Our question concerns HgSe (zinc blende): what pressure brings its lattice parameter a to 6.0416 Å, give or take 0.0100 Å? To find out, we run Stillinger-Weber calculations in LAMMPS 22 Jul 2025. The calculations in this exercise can only be run at the following settings: 0, 2, 4 and 6 GPa.

A first run at 2 GPa gives a value of 6.0103 Å. Since the value is too low and pressure usually shortens the lattice parameters, there is no need to test settings on the other side. The next run, at 0 GPa, produces 6.0840 Å. Since 0 GPa and 2 GPa are neighbouring settings and neither of their results comes within the tolerance of the target, there is nothing left to try, even though the target of 6.0416 Å lies between them. We therefore record 2 GPa, with 6.0103 Å, as the closest setting, and note that linear interpolation puts the target at about 1.2 GPa.